The aim is a crystal among 13 crystals that contain bismuth whose mean nearest-neighbour distance is 2.887 Å, within 0.040 Å. The mean nearest-neighbour distance is obtained with PBE in CP2K for one candidate after another. The candidates and their known mean atomic masses are:

```
candidate,structure,mean atomic mass (u)
Cu3BiS3,R-3,71
Pd2SnBi,P-6m2,135
InBi,CsCl type,162
BaBiO3,cubic perovskite,79
Zr2Co2BiSb,R3m,105
TaBiSe4,Cm,118
Hg2BiI,R3m,184
AlGaBi4Sb6,Pm,139
TaV2BiO10,P4,47
Cs4NbBiCl12,P-3m1,70
KHf2BiO6,P4/mmm,70
ScAlGaBiO6,R3,45
AlBiO3,cubic perovskite,57
```

For crystals that contain bismuth, earlier results link the mean atomic mass to the mean nearest-neighbour distance: where the mean atomic mass is higher, the mean nearest-neighbour distance is mostly larger. The choice of candidates follows this.

A first calculation for TaBiSe4 yields 2.639 Å. This is too low, so a crystal with a higher mean atomic mass is next: AlGaBi4Sb6, at 139 u. It gives 2.871 Å. This crystal meets the target of 2.887 Å, so the search stops here.